Which pressure yields a minimum direct gap of 1.994 eV (within 0.005 eV) for MgGe2SnO4 (P4mm)? We answer with PBE calculations in FLEUR MaX-R8.1. All structures were relaxed with rVV10 before these calculations. Only 0, 1.5, 3 and 6 GPa are available as settings for the runs.

At 6 GPa, the first calculation yields 2.014 eV. We start at the end of the available settings, and the value comes out too high. The remaining settings all lie on one side, so we take 1.5 GPa next and find 1.965 eV. The linear estimate from the last two runs points to about 4.2 GPa. We run at 3 GPa, the closest available setting, and obtain 1.997 eV. That is close enough to the target 1.994 eV, and the search ends. It takes three runs in total.